At which share of Cd replaced by Hg does the lattice parameter a of CdTe (zinc blende) come to 6.5058 Å, within 0.0010 Å? We answer this with PBEsol calculations in the unnamed code. Calculations are available only at 0, 25, 50, 75 and 100 %.

We begin at 0 %, which gives 6.4891 Å.

Because the first run, at the end of the range, produced a value below the target, the search continued on the only side left. The run at 25 % gave 6.4940 Å.

A straight line through the last two runs reaches the target at about 85 %. The nearest available setting, 75 %, gives 6.5060 Å.

With this, the search for 6.5058 Å is complete after three runs.